Which strain along [010] under uniaxial stress yields the wanted band gap for BN (Fmm2)

Task: find the strain along [010] under uniaxial stress at which the band gap of BN (Fmm2) reaches 4.47 eV, within 0.01 eV. Calculations with HSE06@PBE in GPAW 26.7.0 answer this. Geometries were taken from rev-vdW-DF2 relaxations done before these calculations. At -2, -1, 0, +1 and +2 % a run is possible, and at no other setting.

The first run, at 0 %, gives 4.61 eV. That is too high. One run cannot show which way to go, so a second one follows at -2 %. It gives 4.47 eV. That is within the tolerance of the target, so the search ends.